We search 9 crystals of space group R-3m that contain sulfur for one with a band gap of 1.95 eV within 0.08 eV, calculating band gap with LDA in Quantum ESPRESSO for one candidate at a time.

For each candidate, the volume per atom is available from earlier calculations and is given in the table below.

```
candidate   volume per atom (Å³)
NbS2                        18.5
KYS2                        24.0
NaInS2                      19.9
CdSn3Se2S2                  23.2
TaS2                        18.5
RbYS2                       25.5
Ba2SO                       25.1
HgPbS2                      22.1
YTlS2                       24.2
```

Candidates are ordered using a trend found earlier for crystals of space group R-3m that contain sulfur, in which a larger volume per atom mostly goes with a larger band gap.

1. For YTlS2, the first candidate, the calculated band gap is 1.20 eV.
2. The result is too low. Next is a crystal with a larger volume per atom: RbYS2, with 25.5 Å³. It gives 2.00 eV.

This crystal meets the criterion. The search ends after two runs.